The biaxial strain in the plane normal to [001] that gives Nb (bcc) a chosen shortest interatomic distance

The question here is at which biaxial strain in the plane normal to [001] the shortest interatomic distance of Nb (bcc) reaches 2.858 Å, within 0.002 Å. It is answered with PBE calculations in the unnamed plane-wave code. Calculations for this entry are available only at -2.5, -2, -1, 0 and +1.5 %.

The opening run is made at 0 % and comes out at 2.868 Å.

The value so far is too high, and since stretching a crystal usually moves its atoms apart, the next setting to try is −1 %, which gives 2.859 Å. This meets the target of 2.858 Å within the tolerance, and the search is complete.